The question is at which biaxial strain in the (0001) plane the band gap of In2O3 (R-3c) comes to 1.25 eV, within 0.01 eV. It is settled by PBEsol calculations run in GPAW. We can run at -2, -1, 0, +1 and +2 %, nothing in between.

At -1 % the result is 1.23 eV.

The value is below the target. A single run says nothing about direction, so -2 % is tried as well and gives 1.26 eV.

The search ends with this run, as the result lies within the tolerance.

Exactly 1.25 eV would need about -1.67 %, interpolated between the runs.